Finding the strain along [110] under uniaxial stress that gives Ba2ZrTiO6 (P4/mmm) the wanted transverse strain

At which strain along [110] under uniaxial stress does Ba2ZrTiO6 (P4/mmm) have a transverse strain of 0.192 %? We accept a deviation of 0.040 %. The calculations use r2SCAN in VASP. The available settings are -1.6, -0.8, +0.8 and +1.6 %. No other values can be used.

Run 1 is at -1.6 %. We get 0.390 %.

The current value is too high. Because a crystal that is stretched in one direction usually shrinks across it, the next setting is -0.8 %. This run gives 0.192 %.

That meets the target of 0.192 %. No more runs are needed.